The search covers 9 crystals of three elements. Goal: a linear thermal expansion coefficient at 300 K of 14.37 ×10⁻⁶/K, within 0.40 ×10⁻⁶/K. Each candidate is run separately with PET-OMAD-S in UPET.

For each candidate, earlier calculations have already given the Debye temperature:

```
candidate,elastic Debye temperature (K)
MgGeN2 (R3m),563.85
Ba2BrN (R-3m),194.59
Ti3AlN4 (Pm-3m),933.03
InNiBi (half-Heusler),211.21
SiGe2C (P-4m2),485.78
Cu3PSe4 (P-43m),274.69
VInFe2 (Heusler),421.57
MgAgSn (half-Heusler),205.02
Ba2PCl (R-3m),199.15
```

The choice rests on earlier results for crystals of three elements. There, the linear thermal expansion coefficient at 300 K is mostly smaller where the Debye temperature is higher. Starting with InNiBi gives 13.57 ×10⁻⁶/K. Below target, so Ba2BrN is chosen for its lower Debye temperature of 194.59 K. It yields 14.33 ×10⁻⁶/K. That matches 14.37 ×10⁻⁶/K within the tolerance, so this is the crystal.